Screening point defects in crystals that contain aluminium for a given substitution energy

Which of 15 point defects in crystals that contain aluminium has a substitution energy of 2.381 eV, within 0.300 eV? Candidates are calculated one at a time with PBEsol in VASP. Values of the change in volume per atom from earlier calculations are available for the candidates and are summarised below.

<table>
<tr><th>candidate</th><th>crystal structure</th><th>defect</th><th>change in volume (%)</th></tr>
<tr><td>TiTaAl4</td><td>Amm2</td><td>Sn-doped, cell of 36 atoms</td><td>1.17</td></tr>
<tr><td>ZrHfAl4C5</td><td>R3m</td><td>B-doped, cell of 33 atoms</td><td>1.35</td></tr>
<tr><td>AlBN2</td><td>P3m1</td><td>Si-doped, −2% biaxial strain in the (0001) plane, cell of 32 atoms</td><td>0.09</td></tr>
<tr><td>Al3Ag</td><td>Cmmm</td><td>Pb-doped, cell of 32 atoms</td><td>2.77</td></tr>
<tr><td>Al2Ga4As3P3</td><td>P3m1</td><td>Si-doped, cell of 36 atoms</td><td>0.42</td></tr>
<tr><td>GaAlP2</td><td>R3m</td><td>C-doped, cell of 28 atoms</td><td>−3.53</td></tr>
<tr><td>Al3In3AsP5</td><td>P3m1</td><td>Sn-doped, cell of 48 atoms</td><td>0.25</td></tr>
<tr><td>AlGaAg2O4</td><td>P-3m1</td><td>Si-doped, cell of 32 atoms</td><td>−0.63</td></tr>
<tr><td>Al2CoO4</td><td>spinel</td><td>Zn-doped, cell of 28 atoms</td><td>0.15</td></tr>
<tr><td>AlIn3As2P2</td><td>Cmm2</td><td>S-doped, cell of 32 atoms</td><td>0.23</td></tr>
<tr><td>Al2SiO5</td><td>Pnnm</td><td>Sn-doped, cell of 32 atoms</td><td>4.83</td></tr>
<tr><td>AlGaIn2O6</td><td>Cm</td><td>Zn-doped, cell of 30 atoms</td><td>1.12</td></tr>
<tr><td>TiAlNi2</td><td>Heusler</td><td>Si-doped, cell of 32 atoms</td><td>−0.63</td></tr>
<tr><td>Al2PN</td><td>R-3m</td><td>Si-doped, cell of 28 atoms</td><td>7.58</td></tr>
<tr><td>AlB5N6</td><td>R3</td><td>Si-doped, cell of 48 atoms</td><td>4.18</td></tr>
</table>

For point defects in crystals that contain aluminium, earlier results indicate that the substitution energy is mostly higher when the change in volume per atom is larger. This rule guided the next choice. Starting with Zn-doped AlGaIn2O6, the calculated substitution energy is 1.552 eV. Since the value is too low, the next candidate should have a larger change in volume per atom. B-doped ZrHfAl4C5 (1.35 %) is chosen and gives 2.168 eV. Since the result agrees with 2.381 eV, this crystal is the one that was looked for.